The aim was to find which of 11 crystals of space group Cm has a band gap of 2.14 eV, within 0.06 eV. Candidates were calculated one after another using PBE0@PBE in GPAW. All structures were first relaxed with PBE, a method other than the one used here.

The following table lists the mean atomic mass, which is known for every candidate.

```
candidate   mean atomic mass (u)
Tl3AsSe2S                  125.4
Mg3Zn2CdO6                  34.3
YGa4InN6                    47.2
GaAlP2                      39.7
Cd4Se3S                     89.8
InAlN2                      42.5
AlGa2InAs4                  72.6
Al2GaInN4                   36.8
MgZn3Cd3O7                  47.8
Al4SbAsP2                   45.8
B3SbAs2                     50.7
```

Among crystals of space group Cm, a higher mean atomic mass mostly goes with a smaller band gap, according to earlier results. We use this to guide the search.

1. For the first candidate, GaAlP2, the band gap came out as 3.00 eV.
2. The last result exceeded the target. We therefore moved to a higher mean atomic mass and calculated AlGa2InAs4 (72.6 u), obtaining 1.41 eV.
3. Drawing a straight line through the last two results gives a mean atomic mass of about 57.5 u for the target. We chose B3SbAs2, at 50.7 u, and obtained 2.10 eV.

It is therefore the crystal that was looked for. The search required three runs.